# The pressure at which ZrTi3Nb2N6 (P3m1) reaches the wanted volume per atom

The volume per atom of ZrTi3Nb2N6 (P3m1) should come to 9.714 Å³, within 0.020 Å³. I searched for the pressure that does this, using PET-OMAD-S in UPET. We can only run it at 0, 4, 8 and 12 GPa.

First I tried 0 GPa. The result was 10.111 Å³.

The value so far is too high. We know that pressure lowers the volume per atom. So I tried 8 GPa next. It gives 9.830 Å³.

A straight line through the last two runs reaches the target at about 11.3 GPa. The nearest available setting is 12 GPa. It gave 9.705 Å³.

This lies within the tolerance of the target. The search took three runs.

This table sums up the runs above, in order.

```
pressure (GPa)  volume per atom (Å³)
0                             10.111
8                              9.830
12                             9.705
```